Finding the biaxial strain in the (001) plane at which Zr2TiMoN4 (I-4m2) reaches a given volume per atom

I looked for the biaxial strain in the (001) plane at which the volume per atom of Zr2TiMoN4 (I-4m2) comes to 10.50 Å³, within 0.03 Å³, using PET-OMAD-S in UPET. Settings other than -2, -1, 0, +1 and +2 % cannot be run.

Run one, at 0 %: 10.69 Å³. The value so far is too high. Since stretching a crystal usually gives it more volume, the next run was -1 %, which gave 10.52 Å³. This meets the target of 10.50 Å³ within the tolerance, and the search stops after two runs.